Tuning the transverse strain of MnFe (CsCl type) by strain along [111] under uniaxial stress

Which strain along [111] under uniaxial stress gives MnFe (CsCl type) a transverse strain of 0.019 %, within 0.006 %? This is determined with MACE-MPA-0 in MACE 0.3.16. Runs are possible only at the following settings: -3, -1.5, +1.5 and +3 %.

At +1.5 % the result is -0.022 %.

So far the result is too low, and because a crystal that is stretched in one direction usually shrinks across it, the search moves to -1.5 %: 0.021 %.

The result is within the tolerance, and the search stops.